LiBeP (P4/nmm): finding the biaxial strain in the (001) plane that gives a target volume per atom

At which biaxial strain in the (001) plane does the volume per atom of LiBeP (P4/nmm) come to 13.07 Å³, within 0.02 Å³? This is determined here by calculations with PET-OMAD-S, carried out in UPET. Runs can be performed at 0, +0.5, +1 and +1.5 %, and at no settings in between.

Starting from 0 %, the first result is 12.76 Å³. At this point the result is too low. It is known that stretching a crystal usually gives it more volume. This points the search toward +0.5 %, where the value is 12.87 Å³.

From the last two runs, a linear estimate puts the target at about +1.41 %. The closest setting available is +1.5 %, and there the result is 13.07 Å³. The value is close enough to the target, and the search ends after three runs.